A minimum direct gap of 1.008 eV, with a tolerance of 0.080 eV, is to be found among 8 crystals of space group P-3m1. Each candidate is calculated separately with HSE06@PBE in GPAW 26.7.0. The crystal structures had been relaxed beforehand with r2SCAN+D3(BJ), a different method from the one used here.

For each candidate, the mean atomic mass is already available:

\begin{tabular}{lr}
\hline
candidate & mean atomic mass (u) \\
\hline
ZrMo2O8 & 37.37 \\
HfSn4Se10 & 96.20 \\
HfSn2S6 & 67.59 \\
GeSn3Se4S4 & 72.74 \\
MoSeS & 68.99 \\
ZrSn3Se4S4 & 74.29 \\
ZrHf4Se10 & 106.33 \\
Al2SeS & 41.25 \\
\hline
\end{tabular}

Previous results on crystals of space group P-3m1 were used as a guide. For these, a higher mean atomic mass has mostly been accompanied by a smaller minimum direct gap.

Starting with MoSeS, a value of 1.181 eV is found. The value is too high. A candidate with a higher mean atomic mass, GeSn3Se4S4 at 72.74 u, was calculated next and yields 1.051 eV. This is therefore the crystal that was being looked for, with the target of 1.008 eV met within tolerance.